The question is at which pressure the density of Si7Ge3 (R3m) comes to 3.27 g/cm³, within 0.01 g/cm³. It was answered by calculations with PBE using GPAW. No settings other than 0, 1.5, 3 and 6 GPa can be used in the calculations.

The calculation at 0 GPa, the first of the series, gave 3.21 g/cm³. The result up to this point was too low. This, together with the fact that pressure raises the density, led to 1.5 GPa being calculated next, and 3.27 g/cm³ was obtained. The value agrees with the target of 3.27 g/cm³ within the tolerance, and the search was therefore stopped after two runs.